**Volume per atom as a route to a target pressure in Te (fcc)**

For Te (fcc), we seek the volume per atom at which the pressure comes to −3.0 GPa within 0.4 GPa, using RPBE calculations in the unnamed plane-wave code. Calculations are available only at 25.577, 26.739, 29.064, 31.389 and 32.552 Å³, so the answer must be chosen from these settings.

A first calculation at 26.739 Å³ yields 4.8 GPa. It is known that a smaller volume means a higher pressure. The present value is too high, so the search moves to 31.389 Å³ and obtains −3.0 GPa. The target of −3.0 GPa is thereby reached within the tolerance, after two runs in total.